## Searching crystals of three elements for a target effective hole mass

Goal of this workflow: among 10 crystals of three elements, find one whose effective hole mass is within 0.08 mₑ of 0.78 mₑ. The candidates are calculated one at a time in VASP at the AM05 level. From earlier calculations, the band gap of every candidate is already known:

| candidate | structure | band gap (eV) |
|---|---|---|
| Y2Ga3N5 | R-3m | 1.2 |
| ZrSiC2 | R3m | 0.9 |
| AlInSe2 | Pmn2_1 | 1.3 |
| Al3SbAs2 | I-4m2 | 1.1 |
| HfSnO4 | Pmma | 2.9 |
| Ge3SnTe4 | Cm | 0.3 |
| GeC3O8 | C2 | 3.9 |
| CuAgCl2 | R3m | 0.4 |
| Al3GaOs2 | C2 | 0.4 |
| ScPS4 | I-4 | 1.5 |

In earlier results for crystals of three elements, the effective hole mass was mostly larger where the band gap was larger. We use that to pick the next candidate. We start with GeC3O8, which gives 2.15 mₑ. The result is above the target. Next is HfSnO4, whose band gap is smaller at 2.9 eV, and it comes out at 3.84 mₑ. For HfSnO4, the value went the wrong way despite the rule of thumb. The band gap does not tell the whole story. We need to come down, so we try Ge3SnTe4, whose band gap of 0.3 eV is smaller. The calculation gives 0.08 mₑ. Drawing a straight line through the two latest results, we expect the target near a band gap of 0.8 eV. The closest remaining candidate is ZrSiC2 (0.9 eV), which gives 0.79 mₑ. The result lies within the tolerance, which makes this crystal the answer.